Target mean nearest-neighbour distance of In2SiGeO7 (Cm): scan over biaxial strain in the (001) plane

The task was to find the biaxial strain in the (001) plane at which the mean nearest-neighbour distance of In2SiGeO7 (Cm) reached 1.7823 Å, within 0.0005 Å. This was answered with calculations using PBE in VASP 6.6.1. The available settings were -1.5, 0, +1.5 and +3 %, and no runs were made at other values.

We started at 0 %, which gave 1.7746 Å.
The result was too low, and it is known that stretching a crystal usually moves its atoms apart. The search therefore moved to +3 %, which gave 1.7824 Å.
This was close enough to the target, and we stopped the search at that point.